# Biaxial strain in the (001) plane as a route to a target minimum direct gap in Al2GaAs3 (I-4m2)

At which biaxial strain in the (001) plane does the minimum direct gap of Al2GaAs3 (I-4m2) reach 0.605 eV, within 0.020 eV? Calculations with LDA in Quantum ESPRESSO answer this. The structures were relaxed with a different method, PBE, before these calculations. The search is limited to the settings -2, -1, 0, +1 and +2 %, since runs are possible there and nowhere else.

At 0 %, the first value is 0.898 eV. Too high so far. To learn the direction, a second run is made at −1 %, giving 0.948 eV.

That step moved away from the target. So the next run goes the other way, to +1 %. It gives 0.760 eV. Drawing a straight line through the last two results puts the target near +2.6 %. The next run is at +2 %, the nearest setting available, and gives 0.618 eV. This is within the tolerance. The search is complete.

The table below lists every run described above, in the order in which it was made.

| strain (%) | minimum direct gap (eV) |
|---|---|
| 0 | 0.898 |
| −1 | 0.948 |
| 1 | 0.760 |
| 2 | 0.618 |